# A wanted Poisson's ratio for LuNiSb (half-Heusler) by adjusting the pressure

The aim is the pressure at which LuNiSb (half-Heusler) has a Poisson's ratio of 0.247, to within 0.001. Calculations use PBEsol in VASP. The available settings are 0, 2, 4 and 8 GPa. No other setting can be run.

At 0 GPa, the first calculation gives 0.240. Since the first run already used an end setting and fell short, the remaining candidates all lie on one side of it. Of these, 4 GPa was tried next and gave 0.252.

A straight line through the last two runs reaches the target at about 2.3 GPa. The nearest available setting, 2 GPa, gives 0.246. That result is within the tolerance, and the search stops after three runs.